Using TPSS in VASP 6.6.1, we calculate the minimum direct gap of one candidate after another from 12 crystals that contain gallium until one comes within 0.07 eV of 4.10 eV. All structures had first been relaxed with PBEsol, and the calculations were then done on them. The mean atomic mass is already known for every candidate and is listed in the table below.

```
candidate           mean atomic mass (u)
ScGaO3 (R32)                          33
Al4GaP5 (R3m)                         33
Al3Ga2InP6 (Pm)                       43
Al2GaSb2As (I-4m2)                    74
Al3Ga2InAs6 (Pm)                      65
YAl2GaN4 (P-42m)                      34
Ga2InP3 (P3m1)                        58
Ga2CdO4 (spinel)                      45
Ga3AlAs4 (P3m1)                       67
Ga2TeS2 (I4_1md)                      66
AlGa2InO6 (Cm)                        38
AlGa7N8 (P3m1)                        39
```

Since earlier results for crystals that contain gallium show the minimum direct gap mostly to be smaller when the mean atomic mass is higher, the candidates are chosen with this in mind.

The search begins with AlGa2InO6, for which the calculation gives 2.10 eV.

The result is below the target. We therefore move to a lower mean atomic mass and take ScGaO3 (33 u), which gives 4.14 eV.

This crystal is therefore the one we were looking for, and no further candidates need checking.